For VSnS4 (Cmmm), we search for the pressure that gives a lattice parameter a of 8.2865 Å within 0.0100 Å, using SevenNet-0 in SevenNet. The data set contains runs at 0, 1, 2 and 3 GPa only.

The first run, at 0 GPa, gives 8.4359 Å. Because the value is too high and pressure usually shortens the lattice parameters, the search chooses 2 GPa next. That run returns 8.3176 Å. We keep the direction and extend the step to 3 GPa, which returns 8.2684 Å. The search ends without a match. The target of 8.2865 Å lies between the results for the neighbouring settings 2 GPa and 3 GPa, yet both miss the tolerance. Of the two, 3 GPa comes closest with 8.2684 Å. Linear interpolation puts the target at roughly 2.6 GPa.